We look for a crystal with a work function of 4.74 eV, give or take 0.04 eV, among 9 films that contain tellurium. The calculations use PBEsol in CP2K and are done for one candidate at a time.

From earlier calculations we already know the mean nearest-neighbour distance of every candidate. These values are collected in the following table.

\begin{tabular}{lrrr}
\hline
candidate & crystal structure & film & mean nearest-neighbour distance (Å) \\
\hline
CdPbTe2(11-20) & R-3m & 6.6 Å & 2.942 \\
PtTeSe(11-20) & P3m1 & 5.9 Å & 2.524 \\
SnPbTeS(100) & Pmmn & 6.5 Å & 2.871 \\
NiCuTeSe(10-10) & – & 7 Å, Se at the surface & 2.533 \\
GeSb2Te2Se2(10-11) & R-3m & 3.5 Å & 2.779 \\
NiCuTeS(10-10) & – & 7 Å, S at the surface & 2.488 \\
NiCuTe2(10-10) & – & 7 Å, Te at the surface & 2.584 \\
PdTe(11-20) & NiAs type & 12.5 Å & 2.743 \\
CdGeTe2(100) & – & 12 Å, Cd at the surface & 2.907 \\
\hline
\end{tabular}

Earlier calculations on films that contain tellurium show that the work function mostly decreases as the mean nearest-neighbour distance increases. This rule, which we apply only to films that contain tellurium, guides the choice.

The first candidate is NiCuTeS(10-10), and its work function comes out as 5.29 eV. This is too high, so we turn to a crystal with a larger mean nearest-neighbour distance: PdTe(11-20), with 2.743 Å. It gives 4.73 eV. This is the crystal we were looking for, so the search ends after two runs.